Exercise: find the biaxial strain in the (001) plane for which the density of Ga3InSbN3 (Cm) equals 5.407 g/cm³ to within 0.010 g/cm³. We use SevenNet-l3i5, as implemented in SevenNet. Runs are possible only at the settings -2.4, -1.2, 0, +1.2 and +2.4 %.

Step 1: run at 0 %. The value is 5.298 g/cm³. The value so far is too low. We know that stretching a crystal usually lowers its density. This tells us which side to search. The next setting is -1.2 %, and it gives 5.353 g/cm³. A straight line through the last two runs reaches the target at about -2.4 %. The nearest available setting is -2.4 %. It gives 5.410 g/cm³. This lies within the tolerance, so we are done.

The next table summarizes the runs described so far. They are listed in the order in which they were carried out.

```
strain (%)  density (g/cm³)
0                     5.298
-1.2                  5.353
-2.4                  5.410
```